At which share of Se replaced by S does SnBi2Se3 (Immm) have a lattice parameter c of 11.8536 Å, within 0.0300 Å? To be answered by PBE calculations in VASP. Runs are available only at 0, 33.3, 66.7 and 100 %.

First run at 100 % gives 11.2607 Å. Result of the first run is below the target. That run already sat at the limit of the range, so the search can only move one way. 66.7 % gives 11.5607 Å. A line through the last two results gives about 34 %. Nearest setting is 33.3 %, result 11.7441 Å. From a linear fit to the last two runs, target near 13 %. Closest setting 0 % gives 11.8594 Å. That meets the tolerance. No further runs needed.